Selecting from crystals of space group R-3m by band gap

The task is to find, among 10 crystals of space group R-3m, a crystal whose band gap is 1.51 eV, with a tolerance of 0.10 eV. Each candidate is calculated in turn using r2SCAN in Quantum ESPRESSO 7.5. The geometries were not relaxed with the method used here but beforehand with PBE.

The table below gives the mean atomic mass of each candidate, which is known in advance.

```
candidate    mean atomic mass (u)
LiCoO2                      24.47
Mn2PCl                      44.08
Ta8C5                      115.97
Cs2Rb2PCl                   83.86
ZnAl                        46.18
PdPt4                      177.35
Zn2Co3Ni3C2                 50.77
Mg3Zn2O5                    28.37
AgAu                       152.42
BaMgC2O6                    28.17
```

Earlier results for crystals of space group R-3m show that those with a higher mean atomic mass mostly have a smaller band gap. This guides the choice of the next candidate. Starting with PdPt4, we obtain a band gap of 0.00 eV. Since the value falls short of the target, the next candidate should have a lower mean atomic mass. This is AgAu, at 152.42 u, which yields 0.00 eV. As the result lies below the target, the next choice is Ta8C5, with a lower mean atomic mass of 115.97 u. It gives 0.00 eV. The result is below the target. We therefore move to a lower mean atomic mass and take Zn2Co3Ni3C2 (50.77 u), which gives 0.00 eV. That is too low, so the next candidate is a crystal with a lower mean atomic mass: LiCoO2, whose mean atomic mass is 24.47 u. It gives 1.44 eV. This crystal is therefore the one we were looking for, and no further candidates need checking.